This search asks which of 11 crystals that contain cadmium reaches a transverse speed of sound of 1.81 km/s, within 0.05 km/s. The transverse speed of sound is computed for a single candidate at each step, with PET-OMat-S in UPET 0.3.1.

For each candidate, the volume per atom is known from earlier calculations and appears below.

\begin{tabular}{lrr}
\hline
candidate & structure & volume per atom (Å³) \\
\hline
ZnCd5Se3S3 & P3m1 & 26.98 \\
Cd2SiSnP4 & I-4 & 23.86 \\
Al8Cd2NiPt & P2/m & 18.65 \\
CdAu5 & F-43m & 19.74 \\
Mg2CdHgTe4 & Cm & 35.52 \\
GaInCd4Ag2Se8 & Amm2 & 28.63 \\
CdHgS2 & P-4m2 & 26.55 \\
CdS & zinc blende & 26.15 \\
CdPb4Te4S & R3m & 32.29 \\
Zn2CdTe3 & Cm & 31.74 \\
NbVZnCdO7 & P1 & 14.81 \\
\hline
\end{tabular}

Earlier results give us a hint for crystals that contain cadmium. Those whose volume per atom is larger mostly have a transverse speed of sound that is lower, so we pick candidates with that in mind.

First up is GaInCd4Ag2Se8. Its transverse speed of sound is 1.70 km/s. That is too low, so the next candidate should have a smaller volume per atom: ZnCd5Se3S3, with 26.98 Å³. It gives 1.83 km/s. That lies close enough to 1.81 km/s, so this is the crystal the search was meant to find.